The aim was to find the pressure at which the lattice parameter a of GaCo (CsCl type) reached 2.760 Å within 0.004 Å. This was determined from LDA calculations in CP2K. The grid of settings comprised 0, 5, 10, 15 and 20 GPa only.

At 0 GPa, the initial calculation yielded 2.818 Å. Because pressure usually shortens the lattice parameters, and the result up to that point was too high, 5 GPa was chosen next. It gave 2.798 Å. From the last two points, a linear estimate put the target at roughly 14.5 GPa. The closest setting, 15 GPa, was used next and gave 2.762 Å. This met the target: at 15 GPa, the value was 2.762 Å, after three runs in total.